**A crystal with a set band gap, chosen from crystals of space group Pm that contain nitrogen**

This section searches 12 crystals of space group Pm that contain nitrogen for one whose band gap is 2.259 eV, within 0.100 eV. Each candidate is calculated in turn with LDA in VASP. All structures used here had first been relaxed with PBEsol. For every candidate, the mean atomic mass is known in advance. The values are as follows.

| candidate | mean atomic mass (u) |
|---|---|
| TiSi2Ge3N8 | 31.0 |
| Ge3Sn3N8 | 49.0 |
| SiGe5N8 | 35.9 |
| Al2Ga4Sb2PN3 | 54.1 |
| ZrSi4GeN8 | 27.7 |
| RbYCdN2 | 63.0 |
| Si2GeN4 | 26.4 |
| Si3Ge3N8 | 29.6 |
| GeSn5N8 | 55.6 |
| Ta2NbCN2 | 82.5 |
| ScInN2 | 46.9 |
| ZrHfCN | 73.9 |

Since earlier results for crystals of space group Pm that contain nitrogen show that those with a higher mean atomic mass mostly have a smaller band gap, the mean atomic mass of each candidate offered a guide to where its band gap would lie. For the first candidate, ZrHfCN, the calculated band gap is 0.000 eV. This is below the target, and ScInN2 is chosen next for its lower mean atomic mass of 46.9 u. It yields 1.383 eV. The last two results, joined by a straight line, point to a mean atomic mass of about 29.8 u. Running Si3Ge3N8 (29.6 u), the nearest remaining, gives 3.258 eV. A straight line through the last two results puts the target at a mean atomic mass of about 38.8 u. Of the candidates left, SiGe5N8 comes nearest (35.9 u), and it gives 2.558 eV. Taken together, the results so far and the rule that guided the search place the mean atomic mass of the wanted crystal between 35.9 u and 46.9 u. None of the candidates still untried falls within that interval, so the search ends here after four runs. The closest result was that of SiGe5N8, at 2.558 eV.